### Finding the share of Si replaced by In that gives Si2GeC (Pmn2_1) a set lattice parameter c

Find, with PBEsol in VASP, the share of Si replaced by In that gives Si2GeC (Pmn2_1) a lattice parameter c of 5.1940 Å within 0.0600 Å. The available settings are 0, 6.25, 12.5 and 25 %, and no others.

The run at 25 % comes out at 5.3569 Å.

With the extreme setting the value is too high, which leaves settings on one side only. 6.25 % comes next and gives 4.9660 Å.

A linear estimate puts the target at about 17.2 %, so 12.5 % is next and gives 5.0607 Å.

Between neighbouring settings 12.5 % and 25 % the result passes 5.1940 Å without coming within the tolerance. Best: 12.5 %, 5.0607 Å. Interpolated estimate: about 18.1 %.